# Search for a target energy above the bulk among single layers

The aim is to find which of 11 single layers has an energy above the bulk of 0.44 J/m², within 0.01 J/m². The energy above the bulk is calculated for one candidate at a time with r2SCAN+D3(BJ) in GPAW 26.7.0.

The table below lists the mean nearest-neighbour distance of each candidate as obtained in earlier calculations.

| candidate | mean nearest-neighbour distance (Å) |
|---|---|
| Hf3TiS8 | 2.495 |
| WMoTe2Se2 | 2.611 |
| CdSnS2 | 2.536 |
| Sn2Se3S | 2.642 |
| Hf2SeS3 | 2.561 |
| YCl3 | 2.640 |
| NbS2 | 2.474 |
| ZrSnSe2S2 | 2.597 |
| CdGeBr6 | 2.532 |
| VSe2 | 2.475 |
| SnS2 | 2.568 |

Previous results for single layers show mean nearest-neighbour distance and energy above the bulk varying in opposite directions in most cases, those with a larger mean nearest-neighbour distance having a lower energy above the bulk. This was used to direct the search.

CdSnS2 is calculated first and gives 0.32 J/m². To raise the result, a candidate with a smaller mean nearest-neighbour distance is selected: NbS2 (2.474 Å), giving 0.43 J/m². As the result lies within the tolerance, the search ended with this crystal.